For MoS2 (P6_3/mmc), the strain along [1-100] under uniaxial stress is varied until the volume per atom is within 0.02 Å³ of 17.54 Å³. All runs use rev-vdW-DF2 in VASP. The permitted settings are -3, -2, -1 and 0 %. No other values can be requested.

Starting value: 17.74 Å³ at -1 %.

-3 % is chosen next. The value so far is too high, and stretching a crystal usually gives it more volume. The run with -3 % gives 17.53 Å³.

The result matches 17.54 Å³ within the tolerance. The search ends after two runs.

An exact value of 17.54 Å³ corresponds, by interpolation, to about -2.90 %.